The task is to find, among 14 crystals of space group P3m1, a crystal with an effective hole mass of 0.41 mₑ. The tolerance is 0.09 mₑ. The calculations use PBEsol in the unnamed code, one candidate at a time. The minimum direct gap of every candidate is known from earlier calculations. It is shown below.

| candidate | minimum direct gap (eV) |
|---|---|
| Ge3TeSeS | 0.37 |
| AlGaBP3 | 1.07 |
| KLuCdH6 | 1.30 |
| MgZn5Se2S4 | 1.60 |
| MgZnSnO3 | 1.06 |
| TiSi3O8 | 4.42 |
| Al3GaIn2P6 | 1.11 |
| ZrSi3C4 | 0.50 |
| Al5InP6 | 1.63 |
| ZnCd3Te4 | 0.66 |
| MgZn2O3 | 1.22 |
| YAlBN3 | 2.11 |
| ZrSi3O8 | 4.65 |
| Zn2GeO3 | 0.79 |

Earlier results for crystals of space group P3m1 help here. In them, minimum direct gap and effective hole mass mostly increase together. The choice of candidate follows from this.

The first candidate is KLuCdH6. Its effective hole mass comes out at 0.31 mₑ.

The value lies below the target. So the next candidate should have a larger minimum direct gap. We take MgZn5Se2S4, whose minimum direct gap is 1.60 eV. The result is 0.38 mₑ.

This value is close enough to 0.41 mₑ. The search is complete after two runs.